## A worked example: screening crystals that contain tellurium by mean nearest-neighbour distance

Here we search among 10 crystals that contain tellurium for a mean nearest-neighbour distance of 2.9344 Å. A result within 0.0100 Å counts as a match. We calculate the candidates one after another with PBEsol in VASP 6.6.1.

For each candidate, the mean atomic mass is already available. The table below lists it.

```
candidate      structure  mean atomic mass (u)
Zn3CdTe3Se          P3m1                    96
AgIrTe4           P2_1/c                   135
ZrVTe3S5              P1                    69
TaPbTe3         P6_3/mmc                   154
Cu2HgSnTeSeS2         Cm                    90
Cu2TeS              P3m1                    72
Ge2SnTeSe2          Imm2                    92
ZnHg2PbTe4          Amm2                   148
Zn4Te3Se           P-43m                    90
LaCuTeO           P4/nmm                    87
```

Earlier results for crystals that contain tellurium show that those with a higher mean atomic mass mostly have a larger mean nearest-neighbour distance as well. We can use this to guide our choice among the candidates.

The first candidate is Zn3CdTe3Se. Its mean nearest-neighbour distance comes out as 2.6062 Å. Since the value is too low, a crystal with a higher mean atomic mass is chosen next. This is TaPbTe3, with 154 u, and it gives 2.9317 Å. That is within the tolerance, which means we have found the crystal we wanted.